### Finding a crystal with a chosen work function among films with (110) faces that contain palladium

A work function of 4.844 eV, to within 0.070 eV, is sought among 11 films with (110) faces that contain palladium. Each candidate in turn is calculated with PBEsol in VASP. Values of the mean nearest-neighbour distance for all candidates, obtained in earlier calculations, are collected in the table below.

\begin{tabular}{lrrr}
\hline
candidate & crystal structure & film & mean nearest-neighbour distance (Å) \\
\hline
ZnAlPd(110) & half-Heusler & 4.1 Å & 2.4773 \\
MnFeNiPd(110) & P4mm & 5.7 Å & 2.4603 \\
La2Au3Pd(110) & – & 8 Å, Pd at the surface & 2.7525 \\
YNbPd(110) & I4mm & 6.8 Å & 2.7023 \\
MgAlPd2(110) & – & 9 Å, Mg at the surface & 2.5575 \\
Ho2ZnPd(110) & P4/mmm & 5.0 Å & 2.8346 \\
AgPdRh2(110) & – & 8 Å, Ag at the surface & 2.6358 \\
InPd(110) & CsCl type & 9.2 Å & 2.7496 \\
CoNiPd(110) & I4mm & 3.7 Å & 2.3511 \\
Co2NiPd(110) & Pmmm & 8.3 Å & 2.4085 \\
AlGaNiPd(110) & P4mm & 4.2 Å & 2.4704 \\
\hline
\end{tabular}

Previous work on films with (110) faces that contain palladium shows that a larger mean nearest-neighbour distance usually goes with a smaller work function. Within films with (110) faces that contain palladium, this serves as a guide when choosing which candidate to calculate. For InPd(110), the first candidate, the work function comes out at 4.570 eV. Too low, so the search moves to a smaller mean nearest-neighbour distance. YNbPd(110), at 2.7023 Å, yields 3.360 eV. The result for YNbPd(110) moved away from the target, against the rule of thumb, so mean nearest-neighbour distance is not all that counts. The search continues. Since the result falls short of the target, CoNiPd(110) is chosen next for its smaller mean nearest-neighbour distance of 2.3511 Å. Its value is 4.994 eV. A linear estimate from the last two results places the target at a mean nearest-neighbour distance of about 2.3833 Å. The nearest remaining candidate is Co2NiPd(110), at 2.4085 Å, which yields 5.110 eV. The value for Co2NiPd(110) departs from the target, contrary to expectation from its mean nearest-neighbour distance. Other factors play a part, and the search proceeds. Since the result exceeds the target, AlGaNiPd(110) is chosen next for its larger mean nearest-neighbour distance of 2.4704 Å. Its value is 4.843 eV. This crystal matches the target within the tolerance and is the one sought.